Using PBEsol in the unnamed code, I calculate the elastic constant C44 of 9 crystals of space group P-62m that contain molybdenum one by one until one comes to 42.4 GPa, within 4.0 GPa. Here is the formation energy of each candidate, as known from previous calculations.

| candidate | formation energy (eV/atom) |
|---|---|
| HfMoSi | -0.68 |
| TaMoSi | -0.58 |
| TiMoGe | -0.46 |
| NbMoSi | -0.60 |
| TaMo2N3 | -0.78 |
| Pd5Mo | -0.08 |
| Pt5Mo | -0.19 |
| Ta2MoN3 | -1.06 |
| Rh5Mo | -0.18 |

To pick candidates, I rely on what earlier results show for crystals of space group P-62m that contain molybdenum: those with a higher formation energy mostly have a lower elastic constant C44.

I start with TaMo2N3. The calculation gives 137.9 GPa. Since the value is too high, I move to Pd5Mo, whose formation energy is higher at -0.08 eV/atom. The result is 40.4 GPa. With this result I have found the crystal I was looking for.